Among 10 crystals that contain aluminium, which reaches an effective hole mass of 0.556 mₑ to within 0.100 mₑ? Calculations with VASP at the PBE+D3(BJ) level, one crystal at a time, decide it. Earlier calculations give the band gap of each candidate:

| candidate | band gap (eV) |
|---|---|
| GaAlP2 (P3m1) | 1.50 |
| Al2SbAs (P-4m2) | 0.71 |
| AlAgCl4 (C2/m) | 2.95 |
| AlS (P6_3mc) | 1.41 |
| AlGa2N3 (P-6m2) | 1.54 |
| AlGa3In4Se5S3 (Pm) | 0.75 |
| Al2SeS (P6_3mc) | 1.23 |
| Al2SbAs (Pmc2_1) | 0.91 |
| Al2Ga9InSe12 (P31m) | 0.98 |
| AlIn3O6 (R3) | 1.68 |

The choice is guided by earlier results for crystals that contain aluminium: where the band gap is larger, the effective hole mass is mostly larger.

1. The first candidate is Al2SbAs (P-4m2), with an effective hole mass of 0.193 mₑ.
2. Since the value is too low, we pick Al2SbAs (Pmc2_1) with its larger band gap (0.91 eV) and obtain 0.252 mₑ.
3. From a straight line through the last two points, the band gap should be near 1.94 eV. We choose AlIn3O6, with 1.68 eV, and obtain 2.707 mₑ.
4. A straight line through the last two results puts the target at a band gap of about 1.01 eV. Closest among those left is Al2Ga9InSe12 (0.98 eV), which gives 0.257 mₑ.
5. A linear estimate from the last two results points to a band gap near 1.07 eV, so we take Al2SeS (1.23 eV), the nearest remaining, and get 0.516 mₑ.

The result is within tolerance, so this is the crystal sought, and the search ends after five runs.